**Tuning the density of Al2B2AsN3 (Pmm2) through the pressure**

The aim is to find the pressure at which Al2B2AsN3 (Pmm2) has a density of 3.22 g/cm³, to within 0.03 g/cm³. Each run uses rVV10 in the unnamed code. Calculations are available only at 0, 2, 4, 6 and 8 GPa.

Run one is made at 0 GPa and gives 2.78 g/cm³. The value so far is too low. Since pressure raises the density, the next setting is 2 GPa. It gives 2.97 g/cm³.

The last two runs, joined by a straight line, meet the target near 4.6 GPa. Of the available settings, 4 GPa is closest. It gives 3.11 g/cm³. A linear estimate from the last two results puts the target near 5.6 GPa. The closest setting available, 6 GPa, gives 3.23 g/cm³. The search ends here, after four runs. The result is within the tolerance.